**Search over biaxial strain in the (001) plane for a target minimum direct gap of ZrO2 (P4_2/nmc)**

The aim was to find the biaxial strain in the (001) plane at which the minimum direct gap of ZrO2 (P4_2/nmc) reached 4.18 eV, within 0.02 eV. Each run was a PBE calculation in VASP. The settings open to the runs were limited to -2, -1, 0, +1 and +2 %.

The starting point was 0 %, where the value came out as 4.11 eV. The value fell short of the target, and one run alone gave no direction. A run at +2 % followed and gave 3.76 eV. The step had been in the wrong direction. A run at -2 %, on the opposite side, gave 4.25 eV. From the last two runs, a linear estimate placed the target near -1.4 %. The closest setting that could be used was -1 %, where the value was 4.18 eV. That value was close enough to 4.18 eV, and the search stopped there, having taken four runs.